Screening crystals that contain indium for a target band gap

Among 12 crystals that contain indium, we search for one with a band gap of 1.004 eV within 0.070 eV, calculating each candidate separately with PBE in GPAW 26.7.0. Here are the candidates together with their formation energy, taken from earlier calculations.

```
candidate   structure  formation energy (eV/atom)
In3SbAsP           Pm                       −0.18
ScIn2BN4           Pm                       −0.27
HfIn2GeO7          Cm                       −2.03
Y2ScInN4           Cm                       −1.22
NaIn        CsCl type                       −0.07
InTe        rock salt                       −0.30
AlIn2As2P        P3m1                       −0.32
In3SbAsN         P3m1                        0.17
InHO2          Pmn2_1                       −1.37
Y2ScInN4        I-4m2                       −1.20
GaInBP3          P3m1                       −0.03
InAg2BiSb2        R3m                        0.05
```

Here we rely on earlier results for crystals that contain indium, in which a higher formation energy mostly goes together with a smaller band gap. The first candidate is GaInBP3, whose band gap comes out as 0.160 eV. To bring the value up, the next candidate has a lower formation energy: Y2ScInN4 (I-4m2) (−1.20 eV/atom). It returns 0.861 eV. A straight line through the last two results puts the target at a formation energy of about −1.44 eV/atom. Of the remaining candidates, InHO2 (−1.37 eV/atom) comes nearest and gives 1.761 eV. Next, a linear estimate gives a formation energy of about −1.23 eV/atom, and Y2ScInN4 (Cm), with −1.22 eV/atom, is the closest candidate left. It gives 1.010 eV. Here we have found the crystal in question, and no further run is needed.